Among 11 crystals of three elements, we look for one with a volume per atom of 15.099 Å³, within 0.700 Å³. Each candidate is calculated in turn with SevenNet-l3i5 in SevenNet 0.13.0.

The table below gives the known mean atomic mass of every candidate.

```
candidate  structure  mean atomic mass (u)
Y4PTe3         Pm-3m                  96.2
Sr4PtO6         R-3c                  58.3
Zr2InC      P6_3/mmc                  77.3
Al2Co3Ni3      P-6m2                  50.9
MnAlO3           P-1                  26.0
Si4SnC5         P3m1                  29.1
CdHg4Te5       I-4m2                 155.3
InCuO2        Pna2_1                  52.6
YFe2Si2       I4/mmm                  51.4
Ru4Si3Ge        P2_1                  70.1
Li6AgHg       P4/mmm                  43.8
```

Previous work on crystals of three elements shows that their mean atomic masses and volumes per atom mostly increase together, which guides the selection.

For CdHg4Te5, calculated first, the result is 36.849 Å³. The result is above the target. We turn to Sr4PtO6, whose mean atomic mass is lower at 58.3 u, and obtain 15.331 Å³. With a value this close to the target of 15.099 Å³, this crystal is the answer, found after two runs.